The question here is at which shear strain between [001] and [010] the band gap of B6AsP5 (Cm) reaches 1.15 eV, within 0.02 eV, and we answer it with r2SCAN calculations in GPAW 26.7.0. Keep in mind, though, that runs are possible at 0, +1.12, +2.25 and +3.38 % and nowhere in between.

We start at 0 %, which gives 1.33 eV. The first run lay at the limit of the available settings, and its value is too high. Of the settings left, +2.25 % is taken next. The result is 1.15 eV. That is close enough, and with two runs made the search is finished.